## Screening crystals of space group C2 by minimum optical phonon frequency: a guide for beginners

This search asks which of 13 crystals of space group C2 reaches a minimum optical phonon frequency of 112 cm⁻¹, with a tolerance of 4 cm⁻¹. The calculations use MACE-MPA-0 in MACE and treat the candidates one by one.

We can draw on earlier calculations here, since they give the bulk modulus of every candidate. The table that follows summarizes them.

```
candidate     bulk modulus (GPa)
AuPtSn6Bi2                    50
TaNb3P4                      207
CoNiCu                       177
AlAgAs2P2                     40
Al2In4Sb3As3                  48
Mg2SiSnAs4                    61
HfNbSi2Ge2                   168
ZrTiSi3Ge                    139
In3AgAu                       46
TaGaAs                       200
TiTaSi3Ge                    183
Si2TeO3                       33
YTiTa2O8                      89
```

Earlier results for crystals of space group C2 show that those with a higher bulk modulus mostly have a higher minimum optical phonon frequency as well, and we can use this to guide our choice. A first calculation for HfNbSi2Ge2 gives 105 cm⁻¹. Since the result is too low, the next candidate should have a higher bulk modulus. TiTaSi3Ge, at 183 GPa, gives 128 cm⁻¹. From a linear estimate based on the last two results, the target lies at a bulk modulus of about 173 GPa. Among those left, CoNiCu is nearest (177 GPa) and gives 112 cm⁻¹. That is close enough to 112 cm⁻¹, which makes this crystal the one we wanted. We needed three runs to find it.